Which of these 13 crystals of space group I4/mmm that contain iron has an elastic constant C11 of 283.1 GPa, within 10.0 GPa? We find out by calculating one candidate after another with PBEsol in the unnamed plane-wave code.

For every candidate, the formation energy is available from earlier calculations. They are listed below.

| candidate | formation energy (eV/atom) |
|---|---|
| Fe2CoPt5 | -0.16 |
| Sc2FeGe2Sn4 | -0.23 |
| Sc2Al4FeGe2 | -0.58 |
| ThAl8Fe4 | -0.41 |
| Fe2PdPt5 | -0.17 |
| Ba2Fe2H2Se2O | -0.88 |
| Ba2Fe2Se2Cl2O | -1.41 |
| Al3Fe4 | -0.22 |
| AlFe7 | -0.09 |
| MnFe2Pt5 | -0.18 |
| LaFe2As2 | -0.74 |
| FeNi2 | -0.04 |
| Sc2Zn4FeGe2 | -0.33 |

In earlier results for crystals of space group I4/mmm that contain iron, formation energy and elastic constant C11 mostly rise together: a higher formation energy, a higher elastic constant C11. That tells us where to look.

MnFe2Pt5 first. Its elastic constant C11 is 386.5 GPa.

Since that is too high, we pick a crystal with a lower formation energy, namely Sc2Al4FeGe2 at -0.58 eV/atom. It gives 176.7 GPa.

Linear estimate from the last two results: a formation energy of about -0.38 eV/atom. The closest remaining candidate is ThAl8Fe4 (-0.41 eV/atom). Result: 297.9 GPa.

After three runs, the search ends without a match. The rule behind the search, together with the results, puts the formation energy of the wanted crystal between -0.58 eV/atom and -0.41 eV/atom, and no candidate we have not yet tried lies in that interval. The nearest result was for ThAl8Fe4, with 297.9 GPa.